Search of crystals of space group P3m1 that contain molybdenum for a specified value of mean nearest-neighbour distance

The aim is to identify which of 15 crystals of space group P3m1 that contain molybdenum has a mean nearest-neighbour distance of 2.7864 Å, within 0.0300 Å. The mean nearest-neighbour distance is calculated for one candidate at a time, using PBE in GPAW. The known values of mean atomic mass for the candidates are given below.

| candidate | mean atomic mass (u) |
|---|---|
| TiMoGe | 72.1 |
| CrMoC | 53.3 |
| TaW2Mo2C5 | 80.1 |
| TaMoCN | 75.7 |
| NbMo7N8 | 54.8 |
| TaNbMo | 123.3 |
| TaNb2Co8Mo | 77.8 |
| Cr2WMoN4 | 55.0 |
| CuAgIrMo | 114.9 |
| Ti3Al2Mo3C4 | 44.5 |
| Nb3W2Mo | 123.7 |
| NbMoCN | 53.7 |
| TiMoSi | 57.3 |
| TiMoN | 52.6 |
| Nb4Mo2C3N3 | 53.5 |

The selection of candidates is guided by earlier results for crystals of space group P3m1 that contain molybdenum, in which a higher mean atomic mass mostly goes with a larger mean nearest-neighbour distance.

1. The first calculation is carried out for TaMoCN and yields a mean nearest-neighbour distance of 2.1993 Å.
2. Since the result falls short of the target, the next candidate should have a higher mean atomic mass. TaNbMo, at 123.3 u, is selected and yields 2.7798 Å.

This crystal is therefore the one sought, and the search ends after two runs.